**Screening crystals of three elements for a target minimum direct gap**

Goal: a minimum direct gap of 2.542 eV, within 0.060 eV, among 8 crystals of three elements. Candidates are run singly with PBE in VASP 6.6.1.

The candidates and their volumes per atom, from earlier calculations:

| candidate | volume per atom (Å³) |
|---|---|
| Nb2Pb2O7 (Fd-3m) | 14.34 |
| Mg2Ge3O8 (P6_3mc) | 10.68 |
| ScInN2 (Pmmn) | 12.30 |
| K5AgSe3 (P-62m) | 37.84 |
| ZrTi3O8 (P2) | 11.06 |
| NaInCl4 (R-3m) | 25.04 |
| Si2SnSe6 (C2) | 28.88 |
| Si3CO8 (C2/m) | 7.97 |

In earlier results for crystals of three elements, the volume per atom and the minimum direct gap mostly move in opposite directions. A candidate with a larger volume per atom is therefore expected to have a smaller minimum direct gap. First run: K5AgSe3, giving 1.082 eV. To raise the value, Nb2Pb2O7 (volume per atom 14.34 Å³, so smaller) is tried: 1.124 eV. Si3CO8 follows, chosen for its smaller volume per atom of 7.97 Å³. Result: 3.172 eV. The last two results, joined by a straight line, point to a volume per atom of about 9.93 Å³. Next is Mg2Ge3O8 (10.68 Å³): 2.555 eV. With this result inside the tolerance, this crystal is the answer. The search ends.